### Adjusting pressure to set the lattice parameter c of Ti4O5 (I4/m)

Target: a lattice parameter c of 4.113 Å (tolerance 0.003 Å) for Ti4O5 (I4/m), adjusted through the pressure. Method: PBE, Quantum ESPRESSO. Calculations are available only at 0, 3, 6 and 12 GPa.

Starting at 6 GPa, the calculation gives 4.140 Å. The result is too high. The side of the next step is fixed by the fact that pressure usually shortens the lattice parameters, and the run at 12 GPa gave 4.112 Å. This meets the target within the tolerance, so the search terminates.